# Effect of biaxial strain in the (0001) plane on the Fermi velocity of CoNiPt2 (P3m1)

This section determines, by WC calculations in FLEUR MaX-R8.1, the biaxial strain in the (0001) plane for which the Fermi velocity of CoNiPt2 (P3m1) is 3.30 ×10⁵ m/s, within 0.02 ×10⁵ m/s. The structures used here had been relaxed previously with a separate method, PBEsol. Calculations can be carried out only at the following settings: -3, -1.5, 0, +1.5 and +3 %.

The search begins at +3 %, where the result is 3.03 ×10⁵ m/s. The value from the first run was too low, and that run already used an extreme setting. So the search can only go one way. +1.5 % comes next and gives 3.10 ×10⁵ m/s. A straight line through the last two runs reaches the target at about −2.8 %. The nearest available setting, −3 %, gives 3.40 ×10⁵ m/s. Drawing a straight line through the two latest results gives about −1.5 % for the target. The run is made at −1.5 %, the nearest available setting, and yields 3.31 ×10⁵ m/s. As this is within the tolerance of the target value, no further runs were made. The search required four runs.